### Matching a set elastic constant C11 among crystals of space group I-42m that contain oxygen

Using MACE-MPA-0 in MACE, candidates from 14 crystals of space group I-42m that contain oxygen are calculated in turn to find an elastic constant C11 of 415.17 GPa, within 10.00 GPa.

The candidates, with formation energy as known from earlier calculations:

<table>
<tr><th>candidate</th><th>formation energy (eV/atom)</th></tr>
<tr><td>CaZn3O4</td><td>-1.897</td></tr>
<tr><td>Hf3NbO8</td><td>-3.407</td></tr>
<tr><td>Be3HgO4</td><td>-1.989</td></tr>
<tr><td>Zr2HfNbO8</td><td>-3.301</td></tr>
<tr><td>ZrHf2NbO8</td><td>-3.356</td></tr>
<tr><td>ZrTiNb2O8</td><td>-2.893</td></tr>
<tr><td>Be3CdO4</td><td>-2.229</td></tr>
<tr><td>Zn2AgBO4</td><td>-1.573</td></tr>
<tr><td>ZrNb2GeO8</td><td>-2.608</td></tr>
<tr><td>ZrSi2GeO8</td><td>-2.423</td></tr>
<tr><td>HfTiNb2O8</td><td>-2.946</td></tr>
<tr><td>MgBe3O4</td><td>-2.763</td></tr>
<tr><td>Cs3NbO8</td><td>-1.537</td></tr>
<tr><td>Zn3CdO4</td><td>-1.449</td></tr>
</table>

Guide for the choice: in earlier results for crystals of space group I-42m that contain oxygen, formation energy and elastic constant C11 mostly move in opposite directions, a higher formation energy with a lower elastic constant C11.

1. A first calculation for ZrTiNb2O8 gives 346.87 GPa.
2. Since the value is too low, Zr2HfNbO8 is tried next for its lower formation energy of -3.301 eV/atom. It gives 385.09 GPa.
3. To raise the result, the next crystal has a lower formation energy: Hf3NbO8, at -3.407 eV/atom. Its calculation gives 420.06 GPa.

Close enough to 415.17 GPa, so this crystal is the one looked for.